**Finding the biaxial strain in the (0001) plane that gives Na2Be3S4 (P-6m2) its target minimum direct gap**

The question for Na2Be3S4 (P-6m2) is at which biaxial strain in the (0001) plane its minimum direct gap reaches 2.369 eV, within 0.007 eV. We answer it with PBEsol calculations in Quantum ESPRESSO. We can run the calculations at -1.2, 0, +1.2 and +2.4 % and at no other settings.

We start at -1.2 % and get 2.279 eV. The starting run used an end-of-range setting, and the result undershot. Only one side is left to try, so 0 % comes next, with a result of 2.329 eV. A straight line through the last two runs reaches the target at about +1.0 %. The nearest available setting is +1.2 %, which gives 2.373 eV. That result is within the tolerance, which wraps up the search after three runs.